At what biaxial strain in the (001) plane does the density of Bi3SbPClO4 (Cm) come to 7.388 g/cm³, within 0.009 g/cm³? To answer this, we ran calculations with CHGNet 0.3.0 in the chgnet package at a sequence of settings. Our runs are restricted to -1.2, 0, +1.2 and +2.4 %, which means any answer must come from among these points.

The first run, at +2.4 %, gave 7.199 g/cm³. The value obtained so far was too low, and since stretching a crystal usually lowers its density, the search moved to 0 %, which gave 7.347 g/cm³. The last two runs, joined by a straight line, point to about -0.7 %. At -1.2 %, the nearest setting we could use, the calculation gave 7.386 g/cm³. Since this is within the tolerance, the search was complete.